This memo records a search for the biaxial strain in the (0001) plane at which Al4GaAs4P (R3m) has a strain normal to the plane of -0.7 %, within 0.1 %, using GFN1-xTB in tblite. Calculations can be carried out for -2, -1, +1 and +2 % only, and at no other setting.

The first run, at -1 %, gives 0.6 %.

Status: too high. Because a crystal that is stretched in a plane usually gets thinner across it, the search moves to +1 %, which yields -0.6 %.

This satisfies the tolerance, so no further runs are needed. Total: two runs.